Which of 10 yttrium-doped crystals has a change in volume per atom of 0.7 % within 0.1 %? Change in volume per atom is calculated one candidate at a time with MACE-MPA-0 in MACE. The distance to the site's neighbours of the candidates, from earlier calculations:

```
candidate  crystal structure                                                               defect  mean distance to neighbours (Å)
HfNF            half-Heusler                                            Y-doped, cell of 48 atoms                            2.343
LuScB2S6                 R-3                                            Y-doped, cell of 40 atoms                            2.736
MgO2                    Pa-3                                            Y-doped, cell of 48 atoms                            2.270
LuPO4               I4_1/amd                                            Y-doped, cell of 36 atoms                            2.345
CaSc2SnO6                 R3                                            Y-doped, cell of 40 atoms                            2.274
Li3LaMn2              P6/mmm                                            Y-doped, cell of 36 atoms                            3.006
LaC2                  I4/mmm                                            Y-doped, cell of 24 atoms                            2.749
HfO2                P4_2/nmc  Y-doped, +0.75% biaxial strain in the (001) plane, cell of 24 atoms                            2.275
Ru                       hcp                                            Y-doped, cell of 36 atoms                            2.801
ThGa2                 P6/mmm                                            Y-doped, cell of 24 atoms                            3.240
```

Previous results for yttrium-doped crystals mostly pair a larger distance to the site's neighbours with a smaller change in volume per atom, and candidates are chosen accordingly.

1. For Y-doped HfNF, the first candidate, change in volume per atom is 1.6 %.
2. Above the target, so a larger distance to the site's neighbours is tried next. Y-doped LuScB2S6, at 2.736 Å, gives 0.7 %.

Match found after two runs: this crystal meets 0.7 % within tolerance.